### On the choice of thickness of a film with (110) faces that gives CdS (zinc blende) a desired band gap

We ask what thickness of a film with (110) faces brings the band gap of CdS (zinc blende) to 1.53 eV, allowing a deviation of 0.02 eV. The answer is sought through calculations with PBEsol in GPAW 26.7.0. At our disposal are runs at the settings 6.2, 10.3, 14.4 and 18.6 Å and at no others, and it is within this set that the answer has to be found.

A first calculation at 18.6 Å yields 1.29 eV.

The search began at an end of the available settings, where the result proved too low. With every remaining option on the opposite side, the natural next step was 10.3 Å, and it produced 1.52 eV.

The value is within the tolerance, so the search stops at this point.